The question was which of 10 crystals that contain phosphorus has a Young's modulus of 36 GPa, within 6 GPa. I calculated the Young's modulus one candidate at a time with PET-OMAD-S in UPET 0.3.1.

The table below collects the volume per atom of the candidates from earlier calculations.

| candidate | volume per atom (Å³) |
|---|---|
| KZnP (P6_3/mmc) | 23.728 |
| AlB3P4 (P-43m) | 13.682 |
| In4B2AsP5 (Pm) | 20.288 |
| NaSrP (half-Heusler) | 28.439 |
| WP (I4_1md) | 14.285 |
| Ga3As2P (P3m1) | 21.805 |
| ScAlP2 (R-3m) | 17.102 |
| Nb2AsP (Imm2) | 16.386 |
| Li4Zn4AsP3 (P-43m) | 15.621 |
| SrAl2P2 (P6_3/mmc) | 22.297 |

The guide here was a trend from earlier results for crystals that contain phosphorus, in which a larger volume per atom mostly comes with a lower Young's modulus.

First up was SrAl2P2, with a result of 110 GPa. To bring the value down, I chose NaSrP, with a larger volume per atom of 28.439 Å³, and it gave 34 GPa. That puts it within the tolerance, so I stopped the search with this crystal.